Screening crystals of space group P6/mmm by product of resistivity and mean free path

The question was which of 15 crystals of space group P6/mmm has a product of resistivity and mean free path of 5.8 ×10⁻¹⁶ Ω m², within 0.3 ×10⁻¹⁶ Ω m². I calculated the product of resistivity and mean free path one candidate at a time with r2SCAN in the unnamed code.

From calculations done before, the volume per atom of each candidate is as follows:

| candidate | volume per atom (Å³) |
|---|---|
| MoB2 | 8.74 |
| ScB2 | 10.05 |
| Ni3CuSn2 | 15.87 |
| SrPd5 | 18.55 |
| NbC2 | 9.07 |
| CaZn5 | 17.02 |
| SrGa2Ir3 | 17.70 |
| NbP2 | 14.77 |
| In2Ni3Au | 16.60 |
| In2Ni3Ag | 16.68 |
| LiCu2 | 12.33 |
| In2Ni3Sb | 17.04 |
| NbB2 | 9.23 |
| TaC2 | 9.14 |
| Ni3Sn2Sb | 17.13 |

Among crystals of space group P6/mmm, a larger volume per atom has mostly gone with a larger product of resistivity and mean free path in earlier results. That steered which candidate I picked next.

First up was In2Ni3Sb, with a result of 10.4 ×10⁻¹⁶ Ω m². Too high, so I picked LiCu2, whose volume per atom of 12.33 Å³ is smaller. Its result was 8.3 ×10⁻¹⁶ Ω m². That is too high, so the next candidate needed a smaller volume per atom: NbB2, with 9.23 Å³. It gave 6.0 ×10⁻¹⁶ Ω m². This one fits, and the search ended after three runs.